Which of 10 crystals that contain sulfur has a minimum direct gap of 2.352 eV, within 0.080 eV? We answer this by calculating the minimum direct gap of one candidate after another with revTPSS in VASP. The crystal structures had been relaxed with PBE before these calculations. The table below gives the known mean atomic mass for every candidate.

```
candidate         mean atomic mass (u)
Pb7Se5S2 (Immm)                    136
NaBiS2 (Fdd2)                       74
ZnS (P6_3mc)                        49
Mg4CdS5 (R3m)                       37
ZnS (NiAs type)                     49
ZrHfTi2S8 (Cmm2)                    52
Pb6Se5S (Cm)                       139
Cd3TeSeS (Imm2)                     96
BaCa7Zn4S12 (Pm)                    44
SnPbTeS (R3m)                      121
```

Earlier results for crystals that contain sulfur show that those with a higher mean atomic mass mostly have a smaller minimum direct gap. This guides the choice of candidates. NaBiS2 is calculated first and gives a minimum direct gap of 1.403 eV. The value is too low. We therefore turn to Mg4CdS5, whose mean atomic mass is lower at 37 u, and obtain 2.389 eV. Mg4CdS5 meets the target with 2.389 eV, after two runs.